**Searching crystals that contain zinc for a given minimum direct gap**

Among 12 crystals that contain zinc, I looked for one with a minimum direct gap of 2.41 eV, give or take 0.09 eV. Each candidate was calculated separately with HSE06@PBE in GPAW 26.7.0. The crystal structures were relaxed beforehand with a different method, r2SCAN.

These are the candidates, along with their mean atomic mass, which is already known:

```
candidate     structure  mean atomic mass (u)
ZnSiPbSe4           I-4                 88.08
MgZnCd2S4            Cm                 55.34
ZnCd3S4              Cm                 66.36
Mg2ZnO3           P-6m2                 27.00
MgZnSe2            R-3m                 61.91
SrZn2As2          P-3m1                 73.64
Zn3SeS2            Imm2                 56.54
ZnRh2O4          spinel                 47.89
CaMg2ZnCd2O6         Cm                 39.57
Zn2CdS3            P3m1                 56.56
ZnSiAs2           I-42d                 60.83
MgZnO2            P-6m2                 30.42
```

Looking at earlier results for crystals that contain zinc, those with a higher mean atomic mass tend to have a smaller minimum direct gap. I used that to pick candidates.

1. The first calculation is for ZnSiAs2. It gives 1.77 eV.
2. Too low means going to a lower mean atomic mass. For ZnRh2O4 (mean atomic mass 47.89 u) the result is 2.65 eV.
3. A straight line through the last two results puts the target at a mean atomic mass of about 51.42 u. Of the candidates left, MgZnCd2S4 is closest (55.34 u), and it gives 2.63 eV.
4. That's too high, so next is a crystal with a higher mean atomic mass: Zn2CdS3, at 56.56 u. It gives 2.45 eV.

It's within the tolerance, so this is the one. Total: four runs.